## Finding the pressure that gives Zr4HfO10 (Immm) the wanted volume per atom

The question for Zr4HfO10 (Immm) is which pressure puts its volume per atom at 10.61 Å³, allowing 0.04 Å³ either way. We find out with r2SCAN calculations in the unnamed code. The settings available for the runs were 0, 3, 6 and 12 GPa, and no others.

Starting with 0 GPa, we get 10.94 Å³. The value so far is too high. Since pressure lowers the volume per atom, the next setting should lie on the side that corrects this, so we try 3 GPa, which gives 10.82 Å³. Drawing a straight line through the last two results, we expect the target at about 8.3 GPa. The nearest setting we can use is 6 GPa. It gives 10.71 Å³. Still short of the target after a step in the right direction, we move on to 12 GPa and get 10.49 Å³. Between the neighbouring settings 6 GPa and 12 GPa, the result passes from one side of 10.61 Å³ to the other, yet neither value is within the tolerance. We therefore keep 6 GPa, which gives 10.71 Å³. A straight line through the two results suggests that the target would be met at about 8.7 GPa.